**Searching crystals of space group Pm for a target effective hole mass**

Which of 11 crystals of space group Pm had an effective hole mass of 1.353 mₑ, within 0.050 mₑ? To find out, we calculated the effective hole mass of one candidate at a time, using PBE in SIESTA. The following table shows the band gap for each candidate, taken from earlier calculations.

```
candidate     band gap (eV)
Zn8Te3Se2S3            0.89
MgCdGe2O4              1.03
Mg6Zn3CdO10            2.34
AlIn5P6                0.89
Si4GeSnN8              2.73
Mn3ZnSe3S              0.45
HfSi2GeSn2N8           1.05
Ta2NbPO10              1.66
MgCd3SeS3              1.35
Zn8TeSe2S5             0.79
SrPbS2O6               3.66
```

From earlier results we knew that, for crystals of space group Pm, the effective hole mass mostly rose with the band gap. So when we needed a larger effective hole mass, we looked at candidates with a larger band gap.

We began with SrPbS2O6 and obtained an effective hole mass of 1.587 mₑ. The last value was too high, so we looked for a smaller band gap. With 2.73 eV, Si4GeSnN8 fit, and it gave 1.332 mₑ. That was close enough, and we had found the crystal we were after.